**Finding the biaxial strain in the (100) plane at which Ta3Mo2C5 (Immm) reaches a target volume per atom**

We look for the biaxial strain in the (100) plane at which Ta3Mo2C5 (Immm) has a volume per atom of 10.917 Å³. A difference of 0.020 Å³ is allowed. The runs use PBE in the unnamed plane-wave code. We can only run the calculation at -1, 0, +1 and +2 %. No other settings are available.

At -1 %, the first run gives 10.762 Å³. From physics we know that stretching a crystal usually gives it more volume. The current value is too low, so we move to 0 %. The result is 10.904 Å³. This is close enough to 10.917 Å³. The search ends after two runs.